# Tuning the lattice parameter a of Li2S (antifluorite) by share of S replaced by O

The lattice parameter a of Li2S (antifluorite) should come to 5.73 Å, within 0.05 Å. The share of S replaced by O that achieves this is sought with optB88-vdW in SIESTA. At 0, 25, 50, 75 and 100 % a run is possible, and at no other setting.

The first run, at 100 %, gives 4.68 Å.
Run one took an extreme setting and fell short. Settings on one side are all that is left. Trying 75 % gives 4.97 Å.
Drawing a straight line through the last two results puts the target at about 9 %. The run at 0 %, the nearest setting, gives 5.74 Å.
Close enough to 5.73 Å. The search stops after three runs.